The aim is to find the strain along [100] under uniaxial stress at which ZrSi2O6 (C2) has a minimum direct gap of 5.48 eV, to within 0.01 eV. Each trial setting is calculated with RPBE using SIESTA 5.4.2. Runs are available at -2, -1, 0, +1 and +2 % and at no other settings.

We begin at 0 % and obtain 5.43 eV. This is too low. With a single run we cannot tell which direction to move, so a second run is made at +1 %. It gives 5.39 eV. At -1 %, the available setting closest to the linear estimate of -1.3 % from the last two runs, the result is 5.46 eV. The linear estimate from the last two runs is about -1.6 %. The nearest setting we can use is -2 %, and it gives 5.48 eV. With 5.48 eV at -2 %, the target is met, and the search ends after four runs.